# Al3As2P (Cm): setting the formation energy by share of As replaced by Sb

At which share of As replaced by Sb does the formation energy of Al3As2P (Cm) reach −0.50 eV/atom, within 0.02 eV/atom? We answer this with r2SCAN calculations in VASP 6.6.1. Only the settings 0, 25, 50, 75 and 100 % are available for runs.

The first run, at 0 %, gives −0.67 eV/atom. Since the first run already sat at the end of the range and fell short of the target, only settings on one side are left. Next is 25 %: −0.57 eV/atom. The last two runs, joined by a straight line, point to about 42 %. The closest setting we can use is 50 %, giving −0.49 eV/atom. This is within the tolerance, so the search ends.